This part of the data set asks at which biaxial strain in the (001) plane the Fermi velocity of PdH (rock salt) reaches 7.70 ×10⁵ m/s, within 0.01 ×10⁵ m/s. The answer comes from calculations with PBEsol in VASP. The settings covered by the runs are -0.8, 0, +0.8 and +1.6 %. No other settings can be checked with this data.

Starting at 0 %, the calculation gives 7.73 ×10⁵ m/s. This is too high. With one run it is not yet clear which way to go, so a second run is made at +0.8 %. It gives 7.71 ×10⁵ m/s. This is within the tolerance, and the search ends after two runs.